**Selecting from crystals that contain tellurium a crystal of given minimum direct gap**

Calculations with FLEUR MaX-R8.1, using PW91, are performed candidate by candidate in order to find which of 9 crystals that contain tellurium has a minimum direct gap of 0.63 eV, within 0.06 eV. The geometries used here are those obtained from an earlier relaxation with LDA.

For each candidate, the mean atomic mass is available beforehand, as shown below.

| candidate | structure | mean atomic mass (u) |
|---|---|---|
| Pb4Te3Se | R-3m | 161.3 |
| BaAuTeF | P4/nmm | 120.2 |
| Cd4Te3Se | P-43m | 113.9 |
| Cd2TeSe | P3m1 | 107.8 |
| BaLiTeF | P4/nmm | 72.7 |
| BaCuTeF | P4/nmm | 86.9 |
| GeSnTe2 | Cm | 111.6 |
| BaAgTeF | P4/nmm | 97.9 |
| Pb3TeSeS | P3m1 | 143.4 |

The choice is guided by earlier results for crystals that contain tellurium, in which the minimum direct gap is mostly smaller where the mean atomic mass is higher.

1. Starting with BaCuTeF, one obtains a minimum direct gap of 0.85 eV.
2. The value lies above the target, and BaAgTeF, whose mean atomic mass of 97.9 u is higher, is tried next. The result is 1.77 eV.
3. Contrary to the rule of thumb, BaAgTeF has moved away from the target, and so the mean atomic mass cannot be the only factor. We carry on with the remaining candidates. As the result exceeds the target, the next candidate should have a higher mean atomic mass. BaAuTeF, with 120.2 u, yields 0.66 eV.

This is the crystal that was sought, and the search ends after three runs.